### Finding a target mean nearest-neighbour distance among crystals of three elements

The aim was to find, among 11 crystals of three elements, one whose mean nearest-neighbour distance is 2.46 Å to within 0.02 Å. I used PBEsol in the unnamed code and calculated one candidate at a time.

The table below gives the known mean atomic mass of every candidate.

| candidate | structure | mean atomic mass (u) |
|---|---|---|
| CdPb4Te5 | I4/m | 158 |
| Nb3CN | R3m | 61 |
| Ni8Si3Ge | Pm | 52 |
| Ag2GeTe3 | Cmc2_1 | 112 |
| ZrTiGe | P-62m | 71 |
| LaRh2Ge2 | I4/mmm | 98 |
| GdCoNi4 | Cmmm | 75 |
| Co10NiPt5 | Pm | 101 |
| NaBiS2 | P4/mmm | 74 |
| WPbO5 | Amm2 | 67 |
| NbW2Mo3 | C2/m | 125 |

For crystals of three elements, earlier results indicate that a higher mean atomic mass mostly goes with a larger mean nearest-neighbour distance, and I chose the candidates with this in mind. For the first candidate, LaRh2Ge2, the mean nearest-neighbour distance is 2.61 Å. Since the result is too high, the next candidate has a lower mean atomic mass. I chose GdCoNi4 (75 u), which gives 2.45 Å. This crystal is the one I was looking for.